The task is to find, among 12 crystals of space group C2/m, a crystal whose maximum zone-centre phonon frequency without LO shift is 257.80 cm⁻¹ to within 20.00 cm⁻¹. The maximum zone-centre phonon frequency without LO shift is computed with MACE-MPA-0 in MACE, one crystal after another.

Previous calculations have already given the mean nearest-neighbour distance of all candidates, summarised below.

```
candidate    mean nearest-neighbour distance (Å)
ZrSiSn2O8                                   1.92
Zr2HfVS8                                    2.48
TiSn3Te4S4                                  2.65
HfMo3N4                                     2.20
HfTiNb2C4                                   2.22
CuAu2Pt3                                    2.72
Fe3Ni8Ru                                    2.50
TiNbN2                                      2.12
Ga2In2GeO8                                  1.90
ScIn3Cu4O8                                  1.94
SnPb3Te2Se2                                 3.13
Ni5Au2                                      2.58
```

In earlier work on crystals of space group C2/m, crystals with a larger mean nearest-neighbour distance mostly had a lower maximum zone-centre phonon frequency without LO shift. We rely on this trend, within crystals of space group C2/m, to pick the next candidate.

The first candidate is TiNbN2, and its maximum zone-centre phonon frequency without LO shift comes out as 544.97 cm⁻¹.

That is too high, so the next candidate has a larger mean nearest-neighbour distance: Ni5Au2, with 2.58 Å. It gives 210.53 cm⁻¹.

From the last two results, a linear estimate gives a mean nearest-neighbour distance of about 2.51 Å. Among the crystals not yet calculated, Fe3Ni8Ru is closest with 2.50 Å. Its result is 271.32 cm⁻¹.

We have found the crystal we were looking for, after three runs.